To find a crystal with an effective electron mass of 0.51 mₑ within 0.01 mₑ among 10 crystals that contain silicon, candidates are calculated one after another with PBE in GPAW 26.7.0. The crystal structures had been relaxed beforehand with PBEsol.

Values of the minimum direct gap, known from earlier calculations, are given for each candidate in the table below.

```
candidate  structure  minimum direct gap (eV)
SiGe5N8          I-4                    2.370
ZnSiS3            Cc                    2.680
SiGeSn2N4     Pmc2_1                    1.302
SiGeO4        Pmn2_1                    2.922
Si3N4         P6_3/m                    4.521
Si2SnC3         Imm2                    1.123
ZnCdSiO4        Imma                    1.593
Li4SiO4         Cmcm                    5.495
Zn4SiGeO8        I-4                    2.509
Y2SiGeO7        C2/m                    4.591
```

Within crystals that contain silicon, those with a larger minimum direct gap have mostly shown a larger effective electron mass in earlier results, and the selection follows this rule.

For SiGeSn2N4, the first candidate, the result is 0.29 mₑ. This is too low, so a crystal with a larger minimum direct gap is next: SiGeO4, with 2.922 eV. It gives 0.38 mₑ. The last two results, taken along a straight line, suggest a minimum direct gap of roughly 5.262 eV. Among the candidates left, Li4SiO4 with 5.495 eV is the closest match and gives 0.62 mₑ. Following a straight line through the two latest results, the target lies at a minimum direct gap near 4.316 eV, so Si3N4 (4.521 eV), the nearest remaining candidate, is tried and gives 0.50 mₑ. This is the crystal sought, and the search ends.